At which pressure does the volume per atom of Ta2Nb2VN5 (C2/m) reach 10.46 Å³, within 0.02 Å³? This is answered here by calculations with PBE in SIESTA. Calculations are available only at the following settings: 0, 3, 6 and 9 GPa.

At 9 GPa, the starting point, the result is 10.26 Å³. The value so far is too low. Since pressure lowers the volume per atom, the next setting to try is 6 GPa, which gives 10.36 Å³. A straight line through the last two runs reaches the target at about 3.0 GPa. The nearest available setting is 3 GPa, which gives 10.45 Å³. That result is close enough to the target of 10.46 Å³, and no further runs are needed.